Picking a crystal from crystals with the Heusler structure by its maximum zone-centre phonon frequency without LO shift

Goal: find which of 13 crystals with the Heusler structure comes to a maximum zone-centre phonon frequency without LO shift of 112.38 cm⁻¹, within 10.00 cm⁻¹. I ran PBE in VASP 6.6.1, one candidate after another.

Earlier calculations already give the mean nearest-neighbour distance for all candidates. Here they are:

| candidate | mean nearest-neighbour distance (Å) |
|---|---|
| Cd2AgAu | 2.932 |
| LiAl2Ni | 2.549 |
| MgScAg2 | 2.929 |
| TiCo2Hg | 2.627 |
| Li2AlTl | 2.872 |
| InAuSn2 | 3.185 |
| MnNi2Sn | 2.624 |
| MnNi2Ge | 2.516 |
| In2NiSn | 3.061 |
| Ga2AuPd | 2.764 |
| LiAl2Pd | 2.643 |
| RuWMo2 | 2.721 |
| FeRu2Pb | 2.734 |

Earlier results for crystals with the Heusler structure show that those with a larger mean nearest-neighbour distance mostly have a lower maximum zone-centre phonon frequency without LO shift. I used this to guide the choice. First candidate: LiAl2Pd, with 419.19 cm⁻¹. To bring the value down I chose InAuSn2, with a larger mean nearest-neighbour distance (3.185 Å). It gives 91.23 cm⁻¹. Too low. I moved to In2NiSn, whose mean nearest-neighbour distance is smaller at 3.061 Å, and got 111.02 cm⁻¹. With 111.02 cm⁻¹, In2NiSn reaches the target of 112.38 cm⁻¹. I needed three runs.